### Finding a target effective hole mass among crystals that contain scandium

Among 12 crystals that contain scandium, we look for an effective hole mass of 0.525 mₑ. A deviation of up to 0.040 mₑ is accepted. Candidates are calculated one by one with PBEsol, using VASP 6.6.1. Earlier calculations give the minimum direct gap of each candidate:

| candidate | structure | minimum direct gap (eV) |
|---|---|---|
| Sc3Al2GaN6 | Pmm2 | 0.84 |
| YSc2InN4 | P1 | 0.70 |
| SrSc2ZrO6 | R32 | 3.12 |
| Sc2AlInN4 | Imma | 0.94 |
| Lu2ScAlO6 | C2/m | 3.81 |
| LuScC3N6 | Cm | 2.25 |
| ScAlAs2 | P-4m2 | 1.21 |
| SrSc2HfO6 | Imm2 | 3.86 |
| Sc7GaN8 | P-6m2 | 1.40 |
| Sc3InN4 | Cmmm | 0.68 |
| ScBN2 | Pna2_1 | 1.83 |
| ScGaN2 | Cm | 0.75 |

For crystals that contain scandium, a larger minimum direct gap mostly means a larger effective hole mass. We use this to choose the next candidate.

The first candidate is ScAlAs2. Its effective hole mass comes out at 0.844 mₑ. Above the target. Next candidate: Sc3InN4, with a smaller minimum direct gap of 0.68 eV. Result: 0.415 mₑ. From a straight line through the two most recent points, a minimum direct gap of about 0.82 eV is expected to meet the target. Among those left, Sc3Al2GaN6 (0.84 eV) is nearest, and its result is 0.447 mₑ. Too low. We move to a larger minimum direct gap and pick Sc2AlInN4, whose minimum direct gap is 0.94 eV. This gives 0.531 mₑ. So this is the crystal we were looking for.